We sought, among 11 crystals with the spinel structure, a crystal with a formation energy of -3.3407 eV/atom to within 0.0600 eV/atom. Candidates were calculated one after another with r2SCAN using VASP.

The known values of the mean atomic mass for the candidates are given in the following table.

| candidate | mean atomic mass (u) |
|---|---|
| In2CdS4 | 67.2 |
| MgAl2O4 | 20.3 |
| Cr2FeS4 | 41.2 |
| Co2NiO4 | 34.4 |
| SiSn2N4 | 45.9 |
| In2NiO4 | 50.3 |
| Sc2ZnS4 | 40.5 |
| CuRh2S4 | 56.8 |
| CuRh2Te4 | 111.4 |
| Co2GeO4 | 36.4 |
| CuRh2Se4 | 83.6 |

For crystals with the spinel structure, earlier results indicate that the formation energy is mostly higher where the mean atomic mass is higher. The search made use of this relation. For Sc2ZnS4, the first candidate, the calculation yields -1.8566 eV/atom. The value lies above the target. The next candidate, MgAl2O4, has a lower mean atomic mass of 20.3 u and gives -3.3202 eV/atom. This agrees with the target of -3.3407 eV/atom within the tolerance, so this crystal is the one sought, identified after two runs.